Calculations with PBE in the unnamed code are used to find at which thickness of a film with (11-20) faces the electron affinity of AlInP2 (R3m) comes to 3.674 eV, within 0.020 eV. Runs could be performed at 4, 8.1, 12.1 and 16.2 Å and at no other settings.

At 16.2 Å, the first run yields 4.112 eV. With the first run placed at the extreme end of the range and its result too high, the search could only move in one direction. 12.1 Å was therefore tried next, giving 4.110 eV. The direction was right, the distance not. At 4 Å, further along, the value is 3.665 eV. Since this is within the tolerance of the target value, the search was complete after three runs.

Listed below, in order of execution, are all the runs discussed so far.

```
thickness (Å)  electron affinity (eV)
16.2                            4.112
12.1                            4.110
4                               3.665
```